Using GPAW with PBE+D3(BJ), the effective hole mass is calculated for one candidate at a time, to find which of 15 crystals that contain antimony has a value of 1.01 mₑ, within 0.07 mₑ. The band gap of each candidate is already known from earlier calculations and is listed in the table below.

```
candidate,structure,band gap (eV)
NbSbCl8,Cmmm,0.780
Nb2BiSbCl16,C2,1.541
Al3Ga3Sb3As2P,P31m,0.315
Sb2AsPS6,Cm,1.196
Sc2BiSbTe2Se4,Cm,0.405
Bi3SbS4Br4,Pm,1.740
Bi4Sb4Te5SeS6,Pm,0.535
BiSbTeSe2,P2/m,0.312
SbAsI6,R3,1.881
ScSbTe2Se,Cm,0.364
SbAsS3,Pmn2_1,1.012
Sb4TeSe3S2,Cm,0.301
Al4SbAsP2,Pmm2,0.537
BiSb3S4Br4,Pm,1.594
TaSbCl8,P2,1.979
```

Among crystals that contain antimony, a larger band gap has mostly been found together with a larger effective hole mass in earlier results, so this helped decide which candidate to try next. The first calculation is for NbSbCl8 and gives 0.77 mₑ. This is too low, so the next candidate has a larger band gap: SbAsS3, with 1.012 eV. It gives 1.01 mₑ. With this value inside the tolerance, this crystal is the one that was looked for.